### Finding the pressure at which ZrH (P4_2/mmc) reaches a given lattice parameter c

The question is at which pressure the lattice parameter c of ZrH (P4_2/mmc) reaches 4.924 Å, within 0.005 Å. I answered it with PBE calculations in Quantum ESPRESSO. We can only run the calculations at 0, 3, 6 and 12 GPa.

Starting at 0 GPa gives 5.024 Å. The value so far is too high. Since pressure usually shortens the lattice parameters, the next run was 6 GPa, which gave 4.970 Å.

Drawing a straight line through the last two results puts the target near 11.1 GPa. I ran the nearest setting, 12 GPa, and got 4.927 Å. The result is within the tolerance. The search is finished after three runs.